To find a density of 11.46 g/cm³ within 0.20 g/cm³ among 9 crystals that contain nitrogen, we calculated the candidates one at a time with PBE in SIESTA 5.4.2.

We already have the mean atomic mass for all candidates, as shown here:

```
candidate     structure  mean atomic mass (u)
Nb4C3N             Pmm2                 52.71
Zn4SiGe2SnN8         P1                 41.60
VWN2               Imm2                 65.70
Cu2NF             P-4m2                 40.02
Y3GaN4            P-43m                 49.06
TiWN2            P4/mmm                 64.93
InCd2N             Cmcm                 88.41
HfMoN              P3m1                 96.15
In5BN6             P3m1                 55.75
```

Since earlier results for crystals that contain nitrogen show a higher mean atomic mass mostly going with a higher density, the search follows that pattern when choosing candidates.

1. The search begins with Y3GaN4, at 4.86 g/cm³.
2. That is too low, so next comes a crystal with a higher mean atomic mass: InCd2N, at 88.41 u. It gives 7.28 g/cm³.
3. Since that is too low, we pick HfMoN, whose mean atomic mass is higher at 96.15 u. Its result is 11.49 g/cm³.

This crystal is the one we were after, and the search ends.